Search over biaxial strain in the (0001) plane for a target minimum direct gap in Mo2SeS3 (P3m1)

We have been determining, by calculation with PBE+D3(BJ) in VASP, which biaxial strain in the (0001) plane gives Mo2SeS3 (P3m1) a minimum direct gap of 1.325 eV to within 0.030 eV. The set of settings we were able to run comprises -3, -1.5, 0, +1.5 and +3 % and nothing else.

A first run at +3 % yielded 1.008 eV.

After the first run, made at an extreme of the range, came out too low, the direction of the search was fixed, and the following run at +1.5 % produced 1.159 eV.

From a linear estimate based on the last two runs we expected the target at about -0.1 %, so we ran at 0 %, the closest setting available, and obtained 1.329 eV.

This lies within the tolerance, so the search ended here after three runs.